The task is to find the biaxial strain in the (001) plane at which K2CuSb (Cmcm) has a mean nearest-neighbour distance of 3.043 Å, to within 0.004 Å. The calculations use PET-OMAD-S in UPET. The choice of settings is limited to -2, -1, 0, +1 and +2 %.

The search begins at -2 %, with a result of 2.967 Å. It is known that stretching a crystal usually moves its atoms apart. The value so far is too low, so the next run uses 0 %, with a result of 3.014 Å. The linear estimate from the last two runs is about +1.2 %. We use the closest setting, +1 %, and get 3.034 Å. The direction was right, the step too short. Going further to +2 % gives 3.045 Å. The deviation from the target of 3.043 Å is within the tolerance, so no further runs are needed.